### Search among films that contain silver for a given work function

We screen 12 films that contain silver for a work function of 5.13 eV, within 0.06 eV, calculating one candidate after another with PBE in VASP. Earlier calculations provide the mean nearest-neighbour distances below for the candidates.

\begin{tabular}{lrrr}
\hline
candidate & crystal structure & film & mean nearest-neighbour distance (Å) \\
\hline
SrAg2Si2(100) & I4/mmm & 8.8 Å & 2.623 \\
Sr2Ag2PbAs(11-20) & P-6m2 & 9.4 Å & 2.867 \\
Nb3Ag2(110) & – & 12 Å, Ag at the surface & 2.839 \\
In3Ag2(001) & – & 12 Å, Ag at the surface & 3.030 \\
Ag2Mo3(001) & – & 8 Å, Ag at the surface & 2.781 \\
CuAgO2(010) & C2/m & 4.2 Å & 1.924 \\
AlAg(10-11) & R-3m & 7.7 Å & 2.691 \\
Al2CuAg(010) & Cm & 8.9 Å & 2.593 \\
AgPt(10-10) & R-3m & 4.9 Å & 2.705 \\
Sr2LiAg3(110) & – & 8 Å, Li at the surface & 2.951 \\
NiCu3Ag(001) & – & 11 Å, Ag at the surface & 2.522 \\
LiMg2Ag(110) & Heusler & 7.1 Å & 2.847 \\
\hline
\end{tabular}

Among films that contain silver, a larger mean nearest-neighbour distance has mostly gone with a smaller work function in earlier results. The search uses this as a guide.

The work function of Al2CuAg(010), the first candidate, comes out as 4.36 eV. This is too low, so a crystal with a smaller mean nearest-neighbour distance is next: NiCu3Ag(001), at 2.522 Å. It gives 4.18 eV. NiCu3Ag(001) takes the result further from the target, contrary to expectation from its mean nearest-neighbour distance. Other factors matter, and the search continues. To raise the result, CuAgO2(010) is chosen for its smaller mean nearest-neighbour distance of 1.924 Å. It gives 5.19 eV. With the target of 5.13 eV met within tolerance, this crystal ends the search. In total, three runs were made.